## Finding the pressure that gives Mg4CdO5 (Immm) a chosen volume per atom

At which pressure does the volume per atom of Mg4CdO5 (Immm) come to 9.77 Å³, within 0.02 Å³? The following runs with SevenNet-l3i5+D3(BJ) in SevenNet 0.13.0 settle this. Runs are limited to 0, 2, 4 and 8 GPa, and no other setting can be chosen.

The first run, at 0 GPa, gives 10.24 Å³. The next run uses 4 GPa. It was chosen because the value so far is too high and because pressure lowers the volume per atom. The result is 9.99 Å³. From a straight line through the last two points, the target should lie near 7.5 GPa. The nearest setting we can use is 8 GPa, and it gives 9.78 Å³. The result is within the tolerance, which ends the search.